Setting the density of MnFeNiPt (Pmmm) by adjusting the strain along [001] under uniaxial stress

We want the strain along [001] under uniaxial stress at which MnFeNiPt (Pmmm) has a density of 12.392 g/cm³, give or take 0.009 g/cm³, and find it with PBEsol in VASP 6.6.1. The runs are restricted to -3, -1.5, 0, +1.5 and +3 %. No other settings can be used.

We start at 0 %, which gives 12.348 g/cm³.

So far the result is too low, and we know that stretching a crystal usually lowers its density. That points to -1.5 % as the next setting. It gives 12.390 g/cm³. That is close enough to the target of 12.392 g/cm³, and the search stops after two runs.